Pressure and the mean nearest-neighbour distance of NaInCl4 (R-3m): locating a target value

The task is to find the pressure at which NaInCl4 (R-3m) has a mean nearest-neighbour distance of 2.55 Å. A deviation of 0.01 Å is allowed. Each run is a calculation with PET-MAD-S 1.6, done in UPET. Only the following settings can be computed: 0, 1.5, 3 and 4.5 GPa.

Start with 0 GPa. The calculation returns 2.64 Å.

We have a value that is too high. It is known that pressure usually brings the atoms closer together. This points to 3 GPa as the next setting. That run gives 2.58 Å.

By a linear estimate, the target is reached at about 4.5 GPa. We take 4.5 GPa, the nearest setting. The run gives 2.55 Å.

This is within the tolerance, so the search ends.